The question is which of 11 crystals of space group I-4m2 has a band gap of 0.485 eV, within 0.100 eV. The band gap is calculated for one candidate at a time with PBE in VASP 6.6.1.

The formation energy of each candidate, known from earlier calculations, is listed in the table below.

```
candidate   formation energy (eV/atom)
B8Bi3SbAs4                        0.44
LuTaO4                           -3.27
ZrTi2GeO8                        -2.53
Ga5AsP4                          -0.40
Ca2CrWO8                         -2.52
LuNbGe2O8                        -2.30
GeSn3C2                           0.71
TaNbB2O8                         -2.64
YSnSbS4                          -0.87
SnBiSbS4                         -0.24
TiAlAgRu                         -0.26
```

For crystals of space group I-4m2, earlier results indicate that the band gap is mostly smaller when the formation energy is higher. This trend was applied when selecting candidates.

The first candidate is ZrTi2GeO8, for which 1.705 eV is obtained. With the result above the target, Ga5AsP4 is calculated next, as its formation energy of -0.40 eV/atom is higher. This yields 1.237 eV. Too high a value is found, so the search moves to a higher formation energy. For B8Bi3SbAs4, with 0.44 eV/atom, 0.486 eV is obtained. With this, the sought crystal is found, and no further candidates were calculated.